We ask which of 14 crystals that contain zirconium has a band gap of 2.17 eV, within 0.20 eV. We compute the band gap for one candidate at a time with PBE in GPAW. We used structures relaxed previously with r2SCAN. We list the candidates together with their known mean atomic masses.

| candidate | mean atomic mass (u) |
|---|---|
| ZrHf5N6 (C2/m) | 88.98 |
| ZrHf3O8 (P2/m) | 62.89 |
| ZrTaN (P31m) | 95.39 |
| SrZrAl2O6 (P4/mmm) | 32.88 |
| Zr2Hf3Ti2Si5 (C2) | 79.51 |
| Zr2Pb4Sb2O13 (Imm2) | 69.66 |
| ZrHfO4 (P2_1) | 55.62 |
| MgZr2ZnO6 (Cm) | 36.81 |
| ZrTiPb2O6 (Fm-3m) | 64.95 |
| Sc4Zr2VTe2 (Amm2) | 74.27 |
| Zr2HfSiO8 (Pmmm) | 43.08 |
| Zr2TiPtSi4 (Pm) | 67.22 |
| Sr2ZrSnO6 (Fm-3m) | 48.12 |
| ZrHfTi2Si4Ge4 (P2) | 64.03 |

In earlier results for crystals that contain zirconium, a higher mean atomic mass usually accompanies a smaller band gap. Candidates are chosen with this in mind.

1. We compute Zr2Pb4Sb2O13 first and obtain 1.55 eV.
2. The value lies below the target, so we move to a lower mean atomic mass. ZrHf3O8 has 62.89 u and gives 3.78 eV.
3. We draw a straight line through the last two results. It places the target near a mean atomic mass of 67.78 u. The nearest remaining candidate, Zr2TiPtSi4 at 67.22 u, gives 0.00 eV.
4. The last two results define a straight line. It meets the target at a mean atomic mass of roughly 64.73 u. We take ZrTiPb2O6 (64.95 u), the nearest candidate left, and obtain 2.24 eV.

With this result inside the tolerance, the search identifies this crystal and stops.